Tuning the maximum zone-centre phonon frequency without LO shift of SiO2 (rutile) by strain along [100] under uniaxial stress

The task is to find the strain along [100] under uniaxial stress for which the maximum zone-centre phonon frequency without LO shift of SiO2 (rutile) equals 938.70 cm⁻¹, allowing 2.00 cm⁻¹. Runs are done with PBEsol in VASP. The available settings are -3, -1.5, 0, +1.5 and +3 %. No runs are possible between or beyond them.

At 0 % the result is 925.89 cm⁻¹.

Since the value is too low and one run cannot show the trend, a run at +3 % follows. It gives 905.12 cm⁻¹.

The last two runs, joined by a straight line, meet the target at roughly -1.9 %. Using -1.5 %, the nearest available, gives 934.22 cm⁻¹.

Still short of the target after the last step, so further in the same direction, to -3 %. Result: 942.11 cm⁻¹.

Result: no setting found. -3 % and -1.5 % bracket the target of 938.70 cm⁻¹ but both miss it by more than the tolerance, and no setting lies between them. Best is -3 % (942.11 cm⁻¹). Linear estimate for the target: about -2.4 %.